This search varies the pressure for Sr4ZrTi3O12 (Pmmm). The target effective hole mass is 1.260 mₑ, within 0.004 mₑ. Each run is a calculation with PBEsol in Quantum ESPRESSO 7.5. Only the settings 0, 2, 4 and 6 GPa can be computed.

Start at 0 GPa. The run gives 1.274 mₑ.

The first run used a setting at one end of the range. Its value was too high. Only settings on one side remain. The next run uses 4 GPa. It gives 1.252 mₑ.

A straight line through the last two runs reaches the target at about 2.5 GPa. The nearest available setting is 2 GPa. It gives 1.262 mₑ.

This is close enough. The search stops.